Calculations with r2SCAN in VASP were used to determine the share of P replaced by As for which AlIn3SbP3 (Amm2) reaches a lattice parameter b of 8.4874 Å, within 0.0100 Å. Calculations are available only at 0, 33.3, 66.7, 83.3 and 100 %, so the answer is limited to these settings.

At 0 %, the starting point, the result is 8.4022 Å. With the first run at an extreme setting giving too low a value, there was only one way to go, and 66.7 % was run next, giving 8.5648 Å. A straight line through the last two runs reaches the target at about 35 %. The nearest available setting is 33.3 %, which gives 8.4839 Å. This is within the tolerance, which ends the search after three runs.